The search covers 11 crystals of four elements, looking for an effective hole mass of 2.238 mₑ give or take 0.080 mₑ. Each candidate is calculated in turn, with MS2 in VASP 6.6.1. Crystal structures were relaxed with r2SCAN before these calculations. The table lists the minimum direct gap for each candidate, taken from earlier calculations.

| candidate | minimum direct gap (eV) |
|---|---|
| ZrHfGe2O8 (Pm) | 4.40 |
| ZrHfTi2O8 (Cmm2) | 2.78 |
| Cu4SiGeS6 (P1) | 0.75 |
| AlGa2In2P5 (R3m) | 1.34 |
| Zn4Te2SeS (P3m1) | 0.60 |
| AlGa2As2P (Cm) | 1.83 |
| ZrHfTi2O8 (Pm) | 3.78 |
| Cd6HgTe6Se (Cm) | 0.59 |
| YScBN3 (C2/m) | 0.86 |
| Al4Sb2AsP (Cm) | 0.99 |
| Mg2HgSe2S (Cmc2_1) | 2.00 |

Earlier results suggest a rule for crystals of four elements. Those with a larger minimum direct gap mostly show a larger effective hole mass, and the next candidate is picked accordingly.

For AlGa2In2P5, the first candidate, the effective hole mass is 0.267 mₑ. Below the target, so the search moves to a larger minimum direct gap. ZrHfTi2O8 (Pm), with 3.78 eV, gives 1.895 mₑ. Linear estimate from the last two results: a minimum direct gap of about 4.29 eV. The closest remaining candidate is ZrHfGe2O8, at 4.40 eV. It gives 2.289 mₑ. The crystal matches the target of 2.238 mₑ, so no further crystals need checking.